### GaAlN2 (P4/mmm) and strain along [110] under uniaxial stress: a step-by-step search for a wanted Debye temperature

This search asks which strain along [110] under uniaxial stress gives GaAlN2 (P4/mmm) a Debye temperature of 899 K, with a tolerance of 1 K. The answer comes from a series of calculations with PBEsol in Quantum ESPRESSO 7.5. Only -1.5, -0.75, 0, +0.75 and +1.5 % are available as settings for the runs, and any answer must be chosen from among them.

The first run is made at 0 % and gives a value of 890 K.
This is too low, but from a single run we cannot yet tell which way to go, so we make a second run at -1.5 %. It gives 898 K.
That result is close enough to the target, 899 K, and the search ends after two runs.